We want to find the biaxial strain in the (001) plane at which TaNbO5 (Pmc2_1) has a minimum direct gap of 2.72 eV, give or take 0.01 eV. The runs use PBEsol in VASP 6.6.1. The choice is limited to -2.25, -1.5, -0.75 and 0 %. Runs at other settings are not possible.

Our starting point is 0 %, which gives 2.68 eV. Because the first run already sat at the end of the range and came out too low, every remaining setting lies on one side of it. We therefore continued with -0.75 % and obtained 2.72 eV. This is within the tolerance, so the search ends here.